## Search over pressure for a target Fermi velocity of GaCuO2 (P3m1)

The target is a Fermi velocity of 1.337 ×10⁵ m/s for GaCuO2 (P3m1), with a tolerance of 0.020 ×10⁵ m/s. The setting varied is pressure, and each point is calculated with PBE in Quantum ESPRESSO. Only 0, 2, 4 and 6 GPa can be used as settings for the runs.

A first calculation at 0 GPa returns 1.439 ×10⁵ m/s. Since the first run, at the extreme setting, came out too high, the search can only move in one direction. 4 GPa comes next and gives 1.245 ×10⁵ m/s. A straight line through the last two results puts the target near 2.1 GPa. We run the nearest available setting, 2 GPa, and get 1.339 ×10⁵ m/s. This is within the tolerance, so the search ends after three runs.